## Finding the pressure that gives Li2O (antifluorite) the band gap we want

For Li2O (antifluorite), we look for the pressure that brings the band gap to 9.34 eV, within 0.01 eV. Each run uses GLLB-SC in GPAW. We take the crystal structures as relaxed beforehand with PBEsol, and compute everything here on top of them. Here the calculations cover 0, 2.5, 5 and 10 GPa and no other settings.

The first run, at 0 GPa, gives 9.18 eV.

Starting at an end of the range, we get a value that is too low. That leaves one direction to search in. 2.5 GPa comes next and gives 9.29 eV.

The value moves toward the target without reaching it. We step further to 5 GPa and get 9.34 eV.

That falls inside the tolerance around the target, and we are done after three runs.